To find, among 13 zinc vacancies, the one with a defect formation energy of 5.64 eV, within 0.20 eV, I calculated the candidates one by one using PBEsol in VASP.

The following table gives the outward shift of the neighbours of all the candidates, as found in earlier calculations.

| candidate | crystal structure | defect | mean outward shift of neighbours (Å) |
|---|---|---|---|
| BaZn2P2 | I4/mmm | Zn vacancy, cell of 24 atoms | 0.050 |
| ZnCdSnO4 | Imma | Zn vacancy, cell of 27 atoms | 0.138 |
| Li4Zn4As3P | P-43m | Zn vacancy, cell of 23 atoms | 0.021 |
| Zn2CdHgS4 | P3m1 | Zn vacancy (site 1 of 2), +2.4% biaxial strain in the (0001) plane, cell of 31 atoms | 0.013 |
| Mg2Zn2CdO5 | Cm | Zn vacancy (site 1 of 2), cell of 29 atoms | 0.262 |
| ZnO | zinc blende | Zn vacancy, cell of 31 atoms | 0.182 |
| Zn2SiO4 | I-42d | Zn vacancy, cell of 27 atoms | 0.100 |
| ZnN2O6 | Pa-3 | Zn vacancy, cell of 35 atoms | 0.122 |
| Zn4Cd2Te3Se3 | P3m1 | Zn vacancy (site 2 of 4), cell of 35 atoms | -0.217 |
| MgZnO2 | P3m1 | Zn vacancy (site 1 of 3), cell of 35 atoms | 0.252 |
| Mg3Zn3Se5O | R3 | Zn vacancy (site 1 of 3), cell of 23 atoms | -0.147 |
| MgZnSiO4 | Imma | Zn vacancy, cell of 27 atoms | 0.079 |
| HgZnTe2 | P-4m2 | Zn vacancy, cell of 31 atoms | -0.209 |

Since earlier results for zinc vacancies show that a larger outward shift of the neighbours mostly comes with a higher defect formation energy, I let this guide the choice.

The first candidate was the Zn vacancy in HgZnTe2, with a defect formation energy of 1.86 eV. Since the result was below the target, I moved to the Zn vacancy in ZnCdSnO4, with a larger outward shift of the neighbours of 0.138 Å, and got 5.49 eV. This is therefore the crystal the search was meant to find, reached after two runs.